### Finding the share of Se replaced by S at which Se (P3_121) has the desired mean nearest-neighbour distance

At what share of Se replaced by S does the mean nearest-neighbour distance of Se (P3_121) reach 2.101 Å, within 0.008 Å? This is determined by calculations with PBE+D3(BJ) in VASP. Runs can be carried out at the following settings only: 0, 33.3, 66.7, 75 and 100 %.

The search begins at 66.7 %, with a result of 2.134 Å.

This is too high. One run does not show which direction to take, so a second run is made at 100 %. It gives 2.077 Å.

A linear estimate through the two latest runs gives about 86.0 %. The run at the nearest setting, 75 %, yields 2.118 Å.

The settings 75 % and 100 % are adjacent, and the target, 2.101 Å, falls between their results. Neither lies within the tolerance, so the search ends without a match. The nearest result is that of 75 %, 2.118 Å. Linear interpolation places the target at about 85.4 %.

A summary of the runs, in the sequence in which they were made, is given below.

```
share replaced (%)  mean nearest-neighbour distance (Å)
66.7                                              2.134
100                                               2.077
75                                                2.118
```